Which of the sheets that contain chlorine has the electron affinity we want

Calculations with PBEsol in GPAW, made one candidate at a time, are used to find which of 13 sheets that contain chlorine reaches an electron affinity of 6.76 eV, within 0.10 eV. The structures used here come from an earlier relaxation with PBE, a different method from the one used for the values. The band gap of every candidate is known from earlier calculations and is listed here.

<table>
<tr><th>candidate</th><th>band gap (eV)</th></tr>
<tr><td>ScFeCl6</td><td>0.782</td></tr>
<tr><td>ScCl3</td><td>3.860</td></tr>
<tr><td>Zn3SiGe2Cl18</td><td>2.389</td></tr>
<tr><td>SnPbCl4</td><td>2.380</td></tr>
<tr><td>LiAlCl4</td><td>4.519</td></tr>
<tr><td>LiGaCl4</td><td>3.247</td></tr>
<tr><td>FeCl3</td><td>0.404</td></tr>
<tr><td>LiScCl4</td><td>3.059</td></tr>
<tr><td>CuAuCl2O4</td><td>0.940</td></tr>
<tr><td>LiInCl4</td><td>3.392</td></tr>
<tr><td>CdSn2PbCl8</td><td>2.665</td></tr>
<tr><td>ZnGeCl6</td><td>2.495</td></tr>
<tr><td>CdSnCl4</td><td>2.953</td></tr>
</table>

Looking at earlier results for sheets that contain chlorine, a larger band gap generally comes with a smaller electron affinity. This trend, limited to sheets that contain chlorine, shapes the search.

1. The first candidate is LiAlCl4, with an electron affinity of 3.10 eV.
2. The last result is too low. Going to a smaller band gap means FeCl3, with 0.404 eV, and its result is 6.77 eV.

That settles it: this is the crystal that meets the target of 6.76 eV.